**Finding the biaxial strain in the (100) plane that gives TaNbAsP (Imm2) a chosen mean nearest-neighbour distance**

This search looks for the biaxial strain in the (100) plane that gives TaNbAsP (Imm2) a mean nearest-neighbour distance of 2.551 Å, to within 0.001 Å. Each run is a PET-MAD-S 1.6 calculation in UPET. Runs can be made at -2.4, -1.6, -0.8 and 0 % only.

At 0 %, the first result is 2.556 Å. The result so far was too high. Since stretching a crystal usually moves its atoms apart, the next run used -1.6 %. It gave 2.547 Å. By a linear estimate, the target lies at about -0.89 %. The run is made at -0.8 %, the nearest possible setting. It yields 2.552 Å. The search ends at -0.8 %. The value there is 2.552 Å, which meets the target.